This memo sets out a search for the biaxial strain in the (0001) plane giving WMo3N4 (P-3m1) an in-plane stress of -6.1 GPa within 1.0 GPa, using PET-OMAD-S calculations in UPET. For this study, calculations are possible at -2, -1, +1 and +2 % and at no other setting.

At -2 % the result is -13.0 GPa.

The result stands too low, and more stretching needs more tensile stress. On that basis -1 % is chosen next and gives -6.2 GPa.

That is close enough to the target, and the search stops at this point.